This entry records a search among 10 crystals that contain mercury for one with an effective electron mass of 0.090 mₑ, within 0.003 mₑ. Candidates are calculated one after another with PBE, using VASP 6.6.1. Before these calculations, the structures had been relaxed using PBEsol.

The band gap of each candidate, known from earlier calculations, is listed below.

| candidate | band gap (eV) |
|---|---|
| Mg2CdHgTe4 (Cm) | 1.05 |
| Zn2CdHgS4 (P3m1) | 0.80 |
| Zn3HgTe4 (P6_3mc) | 0.75 |
| Li4Hg2SiGeO8 (Pm) | 1.47 |
| Zn2CdHgTe4 (Cm) | 0.50 |
| ZnCd3HgTe5 (Cm) | 0.48 |
| Zn2CdHgTe4 (P3m1) | 0.37 |
| Zn3HgTe3S (Pmm2) | 0.59 |
| ZnCdHgTe3 (Imm2) | 0.32 |
| MgZn2HgTe4 (I-42m) | 1.01 |

Earlier results for crystals that contain mercury show that those with a larger band gap mostly have a larger effective electron mass, which guides the choice of candidate.

The first candidate is Mg2CdHgTe4, with an effective electron mass of 0.107 mₑ.

The result exceeds the target, so a crystal with a smaller band gap is needed. MgZn2HgTe4, with 1.01 eV, gives 0.089 mₑ.

This is the crystal that matches 0.090 mₑ, so the search finishes here.